Which biaxial strain in the (0001) plane gives WMoS4 (R3m) a band gap of 0.693 eV, within 0.020 eV? To find out, we calculate the band gap with PBE+D3(BJ) in VASP 6.6.1 at several settings. The choice is restricted to 0, +1, +2 and +3 %, since these are the only settings at which a run can be made.

At 0 %, the starting point, the result is 0.821 eV. An extreme setting was used first, and it produced a value above what we want. The search can only go one way from there. The next run, with +2 %, gives 0.514 eV. A straight line through the last two runs reaches the target at about +0.8 %. The nearest setting available is +1 %, which gives 0.704 eV. The search is finished, since this value is close enough to 0.693 eV. It took three runs.